The question is which biaxial strain in its plane gives TaSe2 (single layer) a mean nearest-neighbour distance of 2.579 Å, allowing 0.001 Å. It is settled by PET-OMAD-S calculations in UPET. Calculations are available only at the following settings: -1.2, 0, +1.2 and +2.4 %.

The first run, at 0 %, gives 2.586 Å. It is known that stretching a crystal usually moves its atoms apart. With the current value too high, the next run uses -1.2 % and yields 2.578 Å. With that, the result lies within the tolerance, and the search stops after two runs. For exactly 2.579 Å, interpolating between runs gives a setting of about -1.05 %.